Calculations with r2SCAN in GPAW 26.7.0, made for one candidate at a time, are to find which of 9 crystals of space group I-4 has a band gap of 3.5 eV, within 0.1 eV. The formation energy of every candidate is known from previous calculations and is collected in the following table.

<table>
<tr><th>candidate</th><th>formation energy (eV/atom)</th></tr>
<tr><td>AlCdCuHgSe4</td><td>-0.64</td></tr>
<tr><td>ZnBeGaCuS4</td><td>-0.91</td></tr>
<tr><td>ZnAl2Te4</td><td>-0.58</td></tr>
<tr><td>Cu2ZnSnS4</td><td>-0.60</td></tr>
<tr><td>AlGaInBiSb4</td><td>-0.05</td></tr>
<tr><td>NaLaW2O8</td><td>-2.76</td></tr>
<tr><td>BSbO4</td><td>-1.76</td></tr>
<tr><td>Tl2HgTe4</td><td>-0.18</td></tr>
<tr><td>Si9Sn</td><td>0.04</td></tr>
</table>

Since earlier results for crystals of space group I-4 mostly pair a higher formation energy with a smaller band gap, the candidates are chosen accordingly. The first candidate is Si9Sn, whose band gap comes out as 0.8 eV. To raise the value, a crystal with a lower formation energy is needed. BSbO4, with -1.76 eV/atom, gives 3.5 eV. This crystal is therefore the one sought, and the search ends.